The question here is at which strain along [11-20] under uniaxial stress the transverse strain of NbWC (P3m1) reaches 0.128 %, within 0.030 %. It is answered with PET-OMAD-S calculations in UPET 0.3.1. For this question the available runs cover -1, -0.5, +0.5 and +1 % only.

A first calculation at +1 % returns −0.290 %. Given that a crystal that is stretched in one direction usually shrinks across it, a result that is too low calls for a move toward +0.5 %. The run there gives −0.151 %. A straight line through the last two runs reaches the target at about −0.50 %. The nearest available setting is −0.5 %, which gives 0.139 %. The result lies within the allowed deviation from the target, so the search ends after three runs.

The table that follows lists each of these runs in turn, in the order they were made.

| strain (%) | transverse strain (%) |
|---|---|
| 1 | −0.290 |
| 0.5 | −0.151 |
| −0.5 | 0.139 |